At which biaxial strain in the (0001) plane does the volume per atom of TiMoS4 (P-6m2) reach 18.9 Å³, within 0.1 Å³? This section answers the question with r2SCAN+D3(BJ) calculations in VASP. Calculations are available at -3, -1.5, 0, +1.5 and +3 % and at no other settings.

The search begins with a run at 0 %, which gives 18.4 Å³.

We know that stretching a crystal usually gives it more volume. With the current value too low, this points to +1.5 % as the next setting, which gives 18.9 Å³. This meets the tolerance, and the search finishes.